Search over biaxial strain in the (0001) plane for Li2TaNbO6 (R3). Goal: density 5.910 g/cm³ ± 0.010 g/cm³. Each run uses AM05 in SIESTA 5.4.2. Runs are available only at 0, +0.8, +1.6 and +2.4 %.

The search begins at +2.4 %, with a result of 5.776 g/cm³. Current result: too low. Because stretching a crystal usually lowers its density, the search moves to +1.6 %. Result: 5.843 g/cm³. From a straight line through the two latest results, the target is expected near +0.80 %. At +0.8 %, the nearest setting available, the result is 5.910 g/cm³. The target was 5.910 g/cm³. This result is within tolerance, and the search stops here.